The aim was a mean nearest-neighbour distance of 2.249 Å for ScN (rock salt), within 0.001 Å, by adjusting the strain along [110] under uniaxial stress. All runs were PW91 calculations in Quantum ESPRESSO. The calculations can only be run at 0, +0.8, +1.6 and +2.4 %.

To begin with I did a run at +2.4 % and got 2.240 Å. The opening run took the setting at one limit of the range and fell short. Every remaining candidate therefore lay on one side, and +0.8 % came next, giving 2.249 Å. That falls within the tolerance, so no further runs were needed.